To find the thickness of a film with (010) faces at which VTlO3 (Pbcm) has a band gap of 2.663 eV, within 0.001 eV, a series of AM05 calculations was run in SIESTA 5.4.2. The geometries of the crystals come from an earlier relaxation with PBEsol. Only the settings 5.5, 11, 16.4 and 21.9 Å were available for the runs.

We start at 21.9 Å, where the calculation yields 2.661 eV.

The opening run sat at one end of the available settings, and the value it produced was too low. The remaining candidates all lie on one side, so 16.4 Å comes next. Its result is 2.664 eV. The result lies within the tolerance, and the search is complete after two runs.